At which biaxial strain in the (11-20) plane does the density of AlGa2InSb4 (R3m) come to 5.22 g/cm³, within 0.01 g/cm³? This is determined below with PET-OMAD-S in UPET 0.3.1. The settings considered here are restricted to -1, 0, +1 and +2 %.

At 0 %, a value of 5.29 g/cm³ is obtained. It is known that stretching a crystal usually lowers its density. With the current value too high, the calculation was therefore repeated at +1 %, which yielded 5.21 g/cm³. With this value, the target of 5.22 g/cm³ is met within the tolerance, so the search was ended after two runs. Exactly 5.22 g/cm³ is estimated, by interpolation between the runs, to lie at about +0.88 %.